The aim was to find the strain along [010] under uniaxial stress at which the volume per atom of InAgBi (Imm2) reached 25.798 Å³, within 0.020 Å³. This was determined by calculations with PET-OMat-S in UPET. Runs were possible only at the following settings: -2, -1, 0, +1 and +2 %.

A first calculation was carried out at 0 % and gave 25.663 Å³. The current value was too low, and because stretching a crystal usually gives it more volume, the search turned to the side this implied. At +2 % the result was 25.800 Å³.

The value was within the tolerance, so the search concluded after two runs. Interpolated between the runs, a value of exactly 25.798 Å³ corresponded to about +1.97 %.